Which strain along [100] under uniaxial stress puts the density of SiGeO4 (Cmmm) at 5.281 g/cm³, allowing 0.008 g/cm³ either way? Runs with revPBE+D3(BJ) in CP2K provide the answer. Runs were possible at a fixed set of values, namely -2, -1, 0, +1 and +2 %.

The search begins at 0 %, which gives 5.240 g/cm³. So far the value is too low. Physics tells us that stretching a crystal usually lowers its density. That points the search toward -1 %. The run there gives 5.281 g/cm³. At -1 %, the result is 5.281 g/cm³. That meets the target of 5.281 g/cm³. The search took two runs.